The mean nearest-neighbour distance is calculated with PBE+D3(BJ) in GPAW for one candidate at a time, until one of 15 crystals that contain caesium gives 2.756 Å within 0.040 Å. For each candidate, the known mean atomic mass is given in the following table.

```
candidate,mean atomic mass (u)
Cs2Au2Br3Cl3 (Fmm2),100.6
Cs2InAuBr6 (Fm-3m),105.7
CsCdBr3 (P6_3/mmc),97.0
Cs2Cu2Br3Cl3 (Fmm2),73.9
Cs2Ag2Br3Cl3 (Fmm2),82.8
Cs2InAgBr6 (Fm-3m),96.8
CsH (rock salt),67.0
CsZn2Al2 (I4/mmm),63.5
CsAu (CsCl type),164.9
Cs2RbI3 (I4/mmm),122.0
CsPbF3 (cubic perovskite),79.4
Cs2InAgBr2Cl4 (I4/mmm),79.0
CsClO4 (F-43m),38.7
Cs2CaH2Cl2 (P4/mmm),54.1
CsHgCl3 (cubic perovskite),88.0
```

Earlier results for crystals that contain caesium show that those with a higher mean atomic mass mostly have a larger mean nearest-neighbour distance. This is used to guide the choice of candidates.

The first candidate is CsPbF3, with a mean nearest-neighbour distance of 2.632 Å. The result is too low. CsHgCl3, whose mean atomic mass is higher at 88.0 u, follows and gives 2.886 Å. A straight line through the last two results puts the target at a mean atomic mass of about 83.6 u. Cs2Ag2Br3Cl3 comes nearest among those left (82.8 u) and gives 2.749 Å. This matches 2.756 Å within the tolerance, so the search is concluded with this crystal.